We have 11 crystals that contain aluminium and want one with a density of states near the Fermi level of 0.27 states/eV per atom, give or take 0.02 states/eV per atom. The density of states near the Fermi level is obtained from LDA calculations in ABINIT, for one candidate after another. Structural relaxation was carried out earlier with r2SCAN and not repeated for these calculations. We already have the mean atomic mass for all candidates. These values are listed here.

| candidate | mean atomic mass (u) |
|---|---|
| Al2AsN (P-4m2) | 36 |
| TiTaAlW (P4mm) | 110 |
| TiNbAlW (P4mm) | 88 |
| BaAl2SnO6 (P4/mmm) | 41 |
| TiAlWMo (P4mm) | 89 |
| AlGaAsN (R3m) | 46 |
| ZrAl3 (I4/mmm) | 43 |
| AlMo (Cmmm) | 61 |
| NbAlRh2 (P4/mmm) | 81 |
| Al3Cu2 (P-3m1) | 42 |
| TaCrAlC (P-3m1) | 68 |

The choice is guided by what earlier results show for crystals that contain aluminium, namely that a higher mean atomic mass mostly comes with a higher density of states near the Fermi level.

We start with TiAlWMo, whose density of states near the Fermi level comes out as 0.60 states/eV per atom. The value exceeds the target, so we turn to a crystal with a lower mean atomic mass. For ZrAl3, at 43 u, the result is 0.27 states/eV per atom. This is the crystal we were looking for, and the search ends here.